**The biaxial strain in the (110) plane that gives Al5As2P3 (I-4m2) a chosen volume per atom**

Runs with PBEsol in VASP 6.6.1 search for the biaxial strain in the (110) plane that brings the volume per atom of Al5As2P3 (I-4m2) to 20.930 Å³, within 0.020 Å³. Runs are possible only at -2.25, -1.5, -0.75 and 0 %.

The first run, at 0 %, gives 21.413 Å³. Current value: too high. It is known that stretching a crystal usually gives it more volume. Accordingly, -1.5 % comes next and gives 21.088 Å³. Drawing a straight line through the last two results puts the target at about -2.23 %. The run at -2.25 %, the nearest setting, gives 20.918 Å³. That is within the tolerance of the target, so the search ends.